The target is a lattice parameter a of 4.34 Å for PbO (single layer), with a tolerance of 0.03 Å. The share of O replaced by S is varied, and each setting is calculated with MACE-MPA-0 in MACE 0.3.16. Only the values 0, 25, 50 and 75 % can be sampled in the calculations.

The starting point is 75 %. It gives 4.75 Å. Run one used the outermost setting, and the value came out too high. The remaining settings are all on one side. The search moved to 50 %. This run gave 4.58 Å. A straight line through the last two runs reaches the target at about 15 %. The nearest available setting is 25 %, which gives 4.36 Å. The value is within the tolerance. No further runs are needed. The search took three runs.